We look for the volume per atom at which the pressure of TiTe (rock salt) reaches −8.7 GPa, within 0.3 GPa, using PBE in VASP 6.6.1. We can run at 24.188, 26.672, 27.239, 28.375 and 30.077 Å³ only.

A first run at 27.239 Å³ returns −9.6 GPa. It is known that a smaller volume means a higher pressure. As the current value is too low, the search moves to 26.672 Å³ and obtains −8.9 GPa. The target of −8.7 GPa is thus met within the tolerance after two runs.